## Screening crystals of space group P3m1 for a target Young's modulus

Which of 10 crystals of space group P3m1 has a Young's modulus of 42 GPa, give or take 1 GPa? To answer this, we calculate the Young's modulus of one candidate after another, using rVV10 in the unnamed plane-wave code. The table below lists the mean nearest-neighbour distance of every candidate, taken from earlier calculations.

| candidate | mean nearest-neighbour distance (Å) |
|---|---|
| PbCl2 | 2.9441 |
| AsTeI | 2.9414 |
| PbI2 | 3.2796 |
| GeSnSeS3 | 2.5806 |
| HfZnGe2O5 | 2.0463 |
| Ga4TeSeS2 | 2.4785 |
| PbBr2 | 3.0830 |
| Bi5AsTe3Se3 | 3.0376 |
| Zr4Te3Se3S2 | 2.7462 |
| GeSnSe2S2 | 2.6175 |

Since earlier results for crystals of space group P3m1 show that those with a larger mean nearest-neighbour distance mostly have a lower Young's modulus, we let the mean nearest-neighbour distance guide our choice. As a first candidate we take PbI2, which gives 20 GPa. Because the value is below the target, we look for a smaller mean nearest-neighbour distance and take GeSnSe2S2 (2.6175 Å). Its result is 42 GPa. That makes this crystal the one sought, and no further candidates need to be checked.